The aim is the pressure that brings the mean nearest-neighbour distance of NaYS2 (R-3m) to 2.7567 Å, within 0.0010 Å. Calculations with PBEsol in VASP 6.6.1 answer this. Computations were restricted to 0, 0.5, 1 and 2 GPa.

The first run, at 0 GPa, gives 2.7647 Å. The value so far is too high. Since pressure usually brings the atoms closer together, the next setting is 1 GPa, which gives 2.7503 Å. A linear estimate from the last two runs puts the target at about 0.56 GPa. The nearest setting available is 0.5 GPa, which gives 2.7574 Å. This lies within tolerance, so the search stops after three runs.